## Which share of As replaced by P yields the wanted volume per atom in AlGaIn2As4 (Pmm2)

At what share of As replaced by P does the volume per atom of AlGaIn2As4 (Pmm2) reach 26.06 Å³, within 0.20 Å³? Calculations with PET-OMat-S in UPET answer this. Runs are possible only at 0, 25, 50, 75 and 100 %.

A first calculation at 0 % gives 26.52 Å³. The result is too high, and the first run sat at the edge of the range. So only one direction is left. Running 25 % gives 25.72 Å³. 0 % and 25 % are neighbours, and the target of 26.06 Å³ falls between their results. Neither is close enough. The better of the two is 25 %, at 25.72 Å³. Between them, a straight line crosses 26.06 Å³ at about 14 %.